Target: a volume per atom of 15.905 Å³, within 0.600 Å³, among 17 crystals of space group Immm. Candidates are calculated sequentially with PBE in CP2K 2026.2.

The candidates, with their known values of mean atomic mass, are as follows.

| candidate | mean atomic mass (u) |
|---|---|
| HfSi2 | 78.22 |
| Zr2HfCN2 | 66.83 |
| Hf2GeSnO8 | 56.36 |
| TaNbSi2 | 82.51 |
| Hf2Ti3N5 | 57.06 |
| Zr2Nb3CN4 | 52.92 |
| GaSbSe3 | 85.68 |
| ZrNbGe2 | 82.35 |
| BaY2CuO5 | 50.96 |
| Ti3SiO8 | 24.97 |
| Lu2TaNbO8 | 62.65 |
| Ta3NiC4 | 81.20 |
| Zr3HfO8 | 48.35 |
| NaLi2F3 | 15.64 |
| TiNb2C3 | 44.95 |
| SnBi2S3 | 105.48 |
| ScSbSe3 | 80.73 |

In earlier results for crystals of space group Immm, crystals whose mean atomic mass is higher mostly have a volume per atom that is larger as well. This trend steers the search.

The first candidate is Hf2GeSnO8, with a calculated volume per atom of 11.999 Å³. As the value falls short of the target, a crystal with a higher mean atomic mass is chosen next. This is HfSi2, at 78.22 u, and the result is 16.088 Å³. With this result inside the tolerance, the crystal sought has been found.